## Picking a crystal by its volume per atom: a look at crystals that contain tin

Out of 12 crystals that contain tin, which one comes to a volume per atom of 23.440 Å³, within 0.500 Å³? We check the candidates one after another with r2SCAN+rVV10 in VASP.

The table below gives the mean atomic mass, which is known for all candidates:

```
candidate           mean atomic mass (u)
Ba2TiSnO6 (P4/mmm)                 53.72
GeSnSe2 (Pm)                       87.32
MnNi6Sn (P4/mmm)                   65.73
NbSnSe3S (P3m1)                    80.10
SnPbF4 (P4/nmm)                    66.98
Sn4SeS3 (P1)                       81.25
SnS2 (P6_3mc)                      60.94
GeSnTeSe (Pmc2_1)                  99.48
SnC3 (P-6m2)                       38.69
Li2MnSnS4 (Pc)                     39.47
CuSn (P6/mmm)                      91.13
GeSnSe2 (P4/mmm)                   87.32
```

Previous results give us a rule of thumb for crystals that contain tin. When their mean atomic mass is higher, their volume per atom is mostly larger too, and this guides the choice. Our first calculation, for GeSnSe2 (P4/mmm), gives 24.351 Å³. The value lies above the target. A crystal with a lower mean atomic mass should help, so NbSnSe3S (80.10 u) is next, giving 23.144 Å³. So this is the crystal we set out to find, and it took two runs to get there.